Finding the pressure that gives GaN (wurtzite) the right density

The aim here is to find the pressure at which the density of GaN (wurtzite) reaches 6.272 g/cm³, within 0.009 g/cm³. Calculations with SCAN in VASP provide the answer. Because runs can only be performed at 0, 1.5, 3, 4.5 and 6 GPa, the question comes down to choosing among these settings.

To begin with, a run at 0 GPa gives 6.100 g/cm³. So far the result is too low. Physics offers a guide here: pressure raises the density. Following that hint, the next run uses 1.5 GPa and yields 6.140 g/cm³. A linear estimate from the last two runs points to roughly 6.5 GPa, so the next run uses the nearest available setting, 6 GPa, and yields 6.277 g/cm³. This result is close enough to the target of 6.272 g/cm³, and the search stops.